Screening crystals that contain fluorine for a target minimum direct gap

The aim is to find which of 10 crystals that contain fluorine has a minimum direct gap of 7.198 eV, within 0.100 eV. The minimum direct gap is calculated with LDA in Elk 10.4.9, one candidate at a time. The crystal structures used here had been relaxed beforehand with PBE. The mean atomic mass of each candidate is known beforehand and appears in the table below.

```
candidate                  mean atomic mass (u)
RbMgF3 (cubic perovskite)                  33.4
AlF3 (R-3c)                                21.0
BaF2 (fluorite)                            58.4
KMgF3 (cubic perovskite)                   24.1
NaHF2 (R-3m)                               15.5
CdF2 (P4_2/mnm)                            50.1
Ca3MgF8 (Cmmm)                             24.7
CsCdF3 (cubic perovskite)                  60.5
BaSr3F8 (Pm-3m)                            46.0
Sr3CdF8 (Pm-3m)                            43.9
```

Previous work on crystals that contain fluorine indicates that a higher mean atomic mass usually accompanies a smaller minimum direct gap. This relation helps decide which candidate to try next.

We begin with BaSr3F8, for which the calculation gives 6.316 eV.

Since the last result is too low, RbMgF3 is chosen next for its lower mean atomic mass of 33.4 u. The calculation gives 6.804 eV.

A straight line through the last two results puts the target at a mean atomic mass of about 23.2 u. Of the candidates left, KMgF3 (24.1 u) comes nearest, and it gave 6.964 eV.

As the result falls short of the target, we turn to a crystal with a lower mean atomic mass, namely AlF3 (21.0 u), which yields 7.174 eV.

The result falls within the tolerance, so this crystal is the one sought, found after four runs.